Task: find the share of Al replaced by In at which Al (fcc) has a mean nearest-neighbour distance of 2.8538 Å (tolerance 0.0200 Å). Calculations are run with PBEsol in VASP 6.6.1. Calculations can be carried out at 0, 25, 50, 75 and 100 % and at no other settings.

The search begins at 25 %, which gives 2.9722 Å. Result too high. A second setting, 0 %, is tested to fix the direction. It gives 2.8423 Å. The result lies within the tolerance of the target, so the search was ended after two runs.